My aim was to find the biaxial strain in the (001) plane for which the density of ZrNbO4 (P-4m2) comes to 6.36 g/cm³ with an accuracy of 0.01 g/cm³. I did this with r2SCAN in VASP. The settings available to me were -1.5, -0.75, 0, +0.75 and +1.5 %, and no others.

At 0 %, where I began, the value came out as 6.29 g/cm³. Because stretching a crystal usually lowers its density, and my value was too low, I tried -1.5 % next and obtained 6.42 g/cm³. The straight line through the two most recent points meets the target at about -0.81 %, so I chose -0.75 % as the nearest possible setting. This gave 6.35 g/cm³. Because this result is within the tolerance of the target, I did not need any further runs.